At what biaxial strain in the (001) plane does TaNbP2 (Imm2) reach a density of 8.90 g/cm³, within 0.01 g/cm³? I addressed this with a series of PET-OMAD-S calculations in UPET. Calculations can be carried out only at the following settings: 0, +1, +2 and +3 %.

I began at 0 % and obtained 8.99 g/cm³. Given that stretching a crystal usually lowers its density, and that the value so far was too high, the appropriate next setting was +2 %. At this setting I found 8.80 g/cm³. The last two runs, joined by a straight line, point to about +0.9 %. At +1 %, the closest available setting, I obtained 8.90 g/cm³. The result agrees with the target within the tolerance, and the search was complete after three runs.